The question here is at which biaxial strain in the (0001) plane the mean nearest-neighbour distance of TaSe2 (CdI2 type) reaches 2.5908 Å, within 0.0020 Å. It is answered with PBE+D3(BJ) calculations in VASP 6.6.1. For this question the available runs cover -4.5, -3, -1.5 and 0 % only.

A first calculation at 0 % returns 2.5953 Å. Given that stretching a crystal usually moves its atoms apart, a result that is too high calls for a move toward −3 %. The run there gives 2.5797 Å. Taking a straight line through the previous two runs, the target falls at about −0.9 %, and the closest setting that can be used, −1.5 %, produces 2.5874 Å. This search does not end in a match. The results for the neighbouring settings −1.5 % and 0 % lie on either side of the target of 2.5908 Å, each outside the tolerance. The nearer is −1.5 % at 2.5874 Å. By linear interpolation, the target corresponds to about −0.9 %.